At what biaxial strain in the (0001) plane does the band gap of Li3N (P6/mmm) come to 1.784 eV, within 0.005 eV? I answered this with G0W0@PBE calculations in ABINIT 10.8.3. Before these calculations, the structures were relaxed using a different method, PBEsol. It should be said that runs could only be carried out at -2.4, -1.2, 0, +1.2 and +2.4 %, and no intermediate settings were considered.

Starting at 0 % gives a value of 1.746 eV. As the value is too low and the right direction is not yet known, the next run was at -2.4 %. It gives 1.787 eV. As this falls within the tolerance, no further runs were needed.